# Target density within crystals that contain phosphorus

This search goes through 11 crystals that contain phosphorus, one at a time, until one shows a density of 8.616 g/cm³ within 0.200 g/cm³. Method: PBEsol in VASP 6.6.1.

Known mean atomic mass of each candidate:

\begin{tabular}{lrr}
\hline
candidate & structure & mean atomic mass (u) \\
\hline
Ru2SiP & Pmc2\_1 & 65 \\
Al2In2BiP3 & Pm & 73 \\
AlP & wurtzite & 29 \\
Mn4Pb4As3P & Pmm2 & 109 \\
Al2In3P5 & Cm & 55 \\
AlGa2InAs3P & Pm & 67 \\
Al2Ga5InP8 & I-4 & 48 \\
AlSb2P3 & Imm2 & 61 \\
TaNbMoP3 & P-6 & 77 \\
TaNbWP3 & Cm & 92 \\
FeMoP & Pnma & 61 \\
\hline
\end{tabular}

In crystals that contain phosphorus, mean atomic mass is a useful guide, since earlier results mostly pair a higher mean atomic mass with a higher density.

The first candidate is AlP. Its density comes out as 2.351 g/cm³.

That is below the target, so the next candidate should have a higher mean atomic mass: TaNbMoP3, whose mean atomic mass is 77 u. It gives 8.508 g/cm³.

The search ends here, with this crystal as the answer.